# Among films with (100) faces, one crystal with the wanted band gap

Here, 8 films with (100) faces are candidates for a band gap of 1.44 eV, with a tolerance of 0.06 eV. Their band gaps are calculated singly with r2SCAN, run in VASP, until one fits.

Each candidate's mean nearest-neighbour distance is known from earlier work of this kind and is shown in the following table.

```
candidate,crystal structure,film,mean nearest-neighbour distance (Å)
RhW(100),Pmma,11.0 Å,2.6505
AlGa4Sb5(100),Imm2,4.3 Å,2.6071
SiGeO4(100),Cmmm,15.2 Å,1.7775
WGe2(100),I4/mmm,5.0 Å,2.5420
ScIn2N3(100),Cmc2_1,10.7 Å,2.0951
NbSi2BiO8(100),I-4m2,3.4 Å,1.7059
CdHgS2(100),Pmn2_1,12.7 Å,2.4953
CsCrCl3(100),C2/m,18.6 Å,2.6360
```

The choice of candidates is guided by a trend seen in earlier results for films with (100) faces, in which a larger mean nearest-neighbour distance is mostly accompanied by a smaller band gap.

Calculated first, CsCrCl3(100) has a band gap of 0.81 eV. The last result lies below the target, which points to a crystal with a smaller mean nearest-neighbour distance. CdHgS2(100), at 2.4953 Å, produces 1.44 eV. That matches the target of 1.44 eV, so this crystal is the one being looked for.